Which crystal has a band gap of 2.497 eV, within 0.200 eV? There are 9 crystals of space group P3m1 to choose from. We calculate the band gap for one at a time, with G0W0@r2SCAN in VASP. The crystal structures were relaxed beforehand with HSE06.

The mean atomic mass is known in advance for each crystal. Here are the values.

| candidate | mean atomic mass (u) |
|---|---|
| ScBN2 | 21 |
| CdS | 72 |
| GaAlSb2 | 85 |
| ZnS | 49 |
| MgS | 28 |
| AlInSbAs | 85 |
| GaAlAs2 | 62 |
| GaBN2 | 27 |
| GaAlP2 | 40 |

What do earlier results tell us? For crystals of space group P3m1, the band gap is mostly smaller when the mean atomic mass is higher. We pick candidates with this in mind.

First we calculate GaAlSb2. This gives 1.043 eV. The value is below the target. The next candidate should have a lower mean atomic mass. We take GaAlAs2, whose mean atomic mass is 62 u. The result is 1.819 eV. By a linear estimate, the target needs a mean atomic mass of about 42 u. The nearest crystal left is GaAlP2, with 40 u. Its value is 2.382 eV. This matches the target of 2.497 eV, so this crystal is the answer.